This entry tracks a search over biaxial strain in the (0001) plane for Li3P (P6_3/mmc). The target is a band gap of 0.562 eV within 0.010 eV, and each run uses PBEsol in VASP. Of all possible settings, only -2, -1, 0, +1 and +2 % can be used in a run.

The search starts at 0 %, which gives 0.592 eV. The value lies above the target. Since one run cannot tell which direction helps, a second is made at +2 %, with 0.693 eV.

A straight line through the last two runs reaches the target near -0.6 %. The nearest available setting is -1 %, which gives 0.536 eV. Between the neighbouring settings -1 % and 0 % the result passes 0.562 eV, but neither run lands within tolerance. Best available is -1 % (0.536 eV). Interpolating linearly gives about -0.5 %.